Bulk modulus as a selection criterion within crystals of four elements

We searched 13 crystals of four elements for one with a bulk modulus of 158.74 GPa, to within 6.00 GPa. Candidates were calculated one after the other with PBEsol in VASP.

The following table lists the formation energy of each candidate, taken from earlier calculations.

| candidate | formation energy (eV/atom) |
|---|---|
| Cd4Te2SeS (Pm) | -0.45 |
| AlGa2AsP2 (Cm) | -0.42 |
| Sr2LuFeO6 (Fm-3m) | -2.58 |
| MgHgTeSe (Pmm2) | -0.57 |
| Zn2CdHgTe4 (P-42m) | -0.32 |
| ZnCu2GeS4 (I-42m) | -0.49 |
| YMgNO (P4/mmm) | -2.20 |
| TiNbPb2O6 (P4/mmm) | -2.27 |
| KLiZnTe2 (I-4m2) | -0.82 |
| ZrHfCO (P3m1) | -1.85 |
| LiMgPtSn (F-43m) | -0.69 |
| RbNa3Li4O4 (Pm) | -1.46 |
| CaZn2CdO4 (Amm2) | -1.68 |

Among crystals of four elements, a higher formation energy mostly goes with a lower bulk modulus, according to earlier results. This guides which candidate to try next.

1. A first calculation for RbNa3Li4O4 gives 32.30 GPa.
2. Too low a value calls for a lower formation energy. The next candidate is TiNbPb2O6, at -2.27 eV/atom, and it gives 190.52 GPa.
3. The linear estimate based on the last two results is a formation energy of about -2.11 eV/atom. We therefore calculated YMgNO, whose formation energy of -2.20 eV/atom is the closest among those left, and obtained 157.54 GPa.

With this result, the crystal is identified after three runs.